# Which pressure gives SnAs (rock salt) the required bulk modulus

We search for the pressure that brings the bulk modulus of SnAs (rock salt) to 82.7 GPa within 0.9 GPa, using PBEsol in VASP. We can run calculations only at 0, 1, 2, 3 and 4 GPa.

We start at 0 GPa and obtain 73.7 GPa.
The first run takes the outermost setting and undershoots the target. With settings available on one side only, 2 GPa comes next and produces 83.3 GPa.
The result lies within the tolerance, which ends the search after two runs.